Determination of the biaxial strain in the (0001) plane at which NbMoS4 (P-3m1) attains a target density

The biaxial strain in the (0001) plane at which the density of NbMoS4 (P-3m1) reaches 5.03 g/cm³, within 0.01 g/cm³, was sought by calculations at the PBE+D3(BJ) level with VASP 6.6.1. For this search, computations are limited to the settings -1.6, -0.8, 0, +0.8 and +1.6 %.

Initially, 0 % was used, and 4.89 g/cm³ was obtained. A value that is too low has been obtained up to this point. Since stretching a crystal usually lowers its density, the setting -0.8 % is selected next, and the result is 4.96 g/cm³. Drawing a straight line through the last two points yields about -1.60 % for the target. The next run was therefore performed at -1.6 %, giving 5.03 g/cm³. This lies within the tolerance, and the search is ended.